Wanted is the biaxial strain in the (0001) plane at which the band gap of LaYAlGaO6 (R3) comes to 3.836 eV, give or take 0.080 eV. The answer comes from calculations with PBEsol in GPAW 26.7.0. The structures were not relaxed with the method used here. They were relaxed with PBE first. The available settings are limited to -3, -1.5, 0, +1.5 and +3 %.

The first run, at −3 %, gives 4.784 eV.

The first run used an end setting. Its result is too high. So the remaining candidates all lie on one side. The run at 0 % comes next. It yields 4.456 eV.

The direction was right, but the step was too small. The next run is at +1.5 % and gives 4.077 eV.

A linear estimate from the last two runs puts the target at about +2.5 %. The closest setting on offer is +3 %. It gives 3.681 eV.

The results for +1.5 % and +3 % lie on either side of 3.836 eV. These are neighbouring settings. Neither falls within the tolerance. The closer result comes from +3 %: 3.681 eV. A straight line between them would reach 3.836 eV near +2.4 %.